Screening crystals of three elements for a wanted value of band gap

Question: which of these 13 crystals of three elements reaches a band gap of 1.6 eV, within 0.2 eV? I answer it by calculating candidates one by one with HSE06 in VASP. All structures were first relaxed with r2SCAN, and I used them as they were. I use the known mean atomic mass of the candidates, given in the following table.

```
candidate         mean atomic mass (u)
RbFeF4 (P4/mmm)                  36.22
LuBO3 (R-3c)                     46.76
AlCoGe (P4/nmm)                  52.85
MnCdSe2 (Cm)                     81.32
HfSiO4 (P-3m1)                   45.10
GaAsS4 (I-4)                     45.48
TaSi3Ge4 (P-43m)                 69.47
VZn2N3 (Cmc2_1)                  37.29
Cd5Te4S (R3m)                   110.45
Al3InSb4 (I-42m)                 85.35
CsMgSb (P4/nmm)                  92.99
LiInSe2 (R-3m)                   69.93
TaNb3P4 (C2)                     72.95
```

I choose using a trend from earlier results for crystals of three elements: where the mean atomic mass is higher, the band gap is mostly smaller.

First I calculate RbFeF4: 4.8 eV.

The result is above the target. Next I try LiInSe2, whose mean atomic mass is higher (69.93 u), and obtain 1.6 eV.

The result is within the tolerance, so this is the crystal I wanted.